The question addressed here is at which share of Fe replaced by Ru the maximum zone-centre vibration frequency of NbFeSb (half-Heusler) reaches 298.0 cm⁻¹, within 4.0 cm⁻¹, and it is answered by PBEsol calculations in VASP 6.6.1. Calculations are available only at 0, 25, 50, 75 and 100 %, so the answer can be given only in terms of these settings.

The first setting tried is 0 %, which gives 327.1 cm⁻¹.

The opening run used a setting at the limit of the range, and its value turned out to be too high. This left only one side of the range open, so the search moved on to 50 %, where the value was 300.6 cm⁻¹.

This lies within the tolerance of the target, and the search therefore ends here.